### Adjusting the strain along [11-20] under uniaxial stress to reach a target minimum direct gap in WMoTeSe3 (P3m1)

Here we search for the strain along [11-20] under uniaxial stress that gives WMoTeSe3 (P3m1) a minimum direct gap of 1.26 eV, to within 0.01 eV. The calculations are done with GLLB-SC, using GPAW 26.7.0. These calculations did not relax the structures themselves. The structures had already been relaxed with rev-vdW-DF2. Before we look for an answer, keep in mind that calculations can only be run at a fixed set of settings, namely -2.25, -1.5, -0.75 and 0 %.

As a starting point we choose 0 %, and the calculation gives 1.13 eV. A value that is too low at an extreme setting narrows the search a good deal: only the settings on one side are left. Following this, we move on to -0.75 %. The calculation gives 1.19 eV. The last two runs define a straight line, and that line reaches the target near -1.62 %. The closest setting on offer is -1.5 %. It gives 1.26 eV. That result lies within the tolerance, and we can stop here. The search took three runs.